## Required pressure for a target density in Zn2Al2O5 (P6_3/mmc)

We need the pressure that brings the density of Zn2Al2O5 (P6_3/mmc) to 5.06 g/cm³, within 0.01 g/cm³. Runs are made with PBEsol in Quantum ESPRESSO. We can run at 0, 4, 8 and 12 GPa and at no other setting.

At 4 GPa, the first calculation gives 4.88 g/cm³.

It is known that pressure raises the density. The value is too low, so 12 GPa is the next setting. It gives 5.06 g/cm³.

This falls within the tolerance, and the search is done.